## Searching over the share of Ta replaced by V for a chosen volume per atom of TaB2 (P6/mmm)

Using PBEsol in VASP 6.6.1, I searched for the share of Ta replaced by V at which TaB2 (P6/mmm) has a volume per atom of 8.242 Å³, within 0.070 Å³. As for the grid, it covers 0, 33.3, 66.7 and 100 % and nothing in between, since no other settings could be run.

The first run, at 100 %, gives 7.676 Å³. With the first run at the end of the range already too low, the search could only move one way. Running 33.3 % gave 8.671 Å³.

Drawing a straight line through the last two points puts the target near 62 %. At 66.7 %, the closest setting available, the result is 8.218 Å³. With that, the target is met within tolerance and no further runs are needed.